### The density of Ni3Cu (Cu3Au type) as a function of pressure

The search concerns Ni3Cu (Cu3Au type) and asks which pressure brings its density to 9.025 g/cm³, within 0.020 g/cm³. The answer is obtained from MACE-MPA-0 calculations in MACE. Calculations are available only at 0, 2, 4, 6 and 8 GPa.

Starting at 4 GPa, the calculation gives 9.081 g/cm³.

Pressure raises the density, as is known. As the value so far is too high, the search continues with 0 GPa, which produces 8.891 g/cm³.

A linear estimate from the last two runs places the target at about 2.8 GPa. The run is made at 2 GPa, the nearest available setting, and gives 8.988 g/cm³.

The search ends without a setting that satisfies the tolerance. Settings 2 GPa and 4 GPa are neighbours, and the target of 9.025 g/cm³ lies between their results. Of these, 2 GPa comes closest, at 8.988 g/cm³. Interpolating linearly, the target would be reached near 2.8 GPa.